We now ask which of 12 films with (100) faces that contain arsenic has a band gap of 0.408 eV, within 0.070 eV, calculating the band gap for one candidate at a time with r2SCAN in VASP 6.6.1.

Each candidate's mean nearest-neighbour distance is already available from earlier calculations, and the table below sets these values out.

| candidate | crystal structure | film | mean nearest-neighbour distance (Å) |
|---|---|---|---|
| SrCu2As2(100) | I4/mmm | 6.2 Å | 2.55 |
| In2AsN(100) | Pmn2_1 | 7.8 Å | 2.23 |
| Ga2InAs2P(100) | Imm2 | 6.1 Å | 2.41 |
| NbAs2(100) | C2/m | 8.1 Å | 2.62 |
| AlIn2SbAs2(100) | Imm2 | 8.7 Å | 2.58 |
| YCuAs2(100) | P4/nmm | 7.7 Å | 2.53 |
| Al5AsP4(100) | Imm2 | 7.8 Å | 2.34 |
| Al2GaSb2As(100) | Imm2 | 6.4 Å | 2.52 |
| TaSiAs(100) | P4/nmm | 5.2 Å | 2.58 |
| Al2AsP(100) | Pmn2_1 | 7.9 Å | 2.35 |
| AlGa4As4P(100) | Imm2 | 6.0 Å | 2.40 |
| GaIn4As5(100) | I-4 | 4.7 Å | 2.58 |

For films with (100) faces that contain arsenic, earlier results suggest that the mean nearest-neighbour distance and the band gap tend to move in opposite directions: a larger mean nearest-neighbour distance mostly comes with a smaller band gap. This helps us choose among the candidates.

The first candidate is TaSiAs(100), and the calculation gives a band gap of 0.000 eV. As the last result is too low, we pick Al2GaSb2As(100), whose mean nearest-neighbour distance of 2.52 Å is smaller, and find 0.426 eV. This crystal thus meets the target of 0.408 eV within the tolerance, and the search is complete after two runs.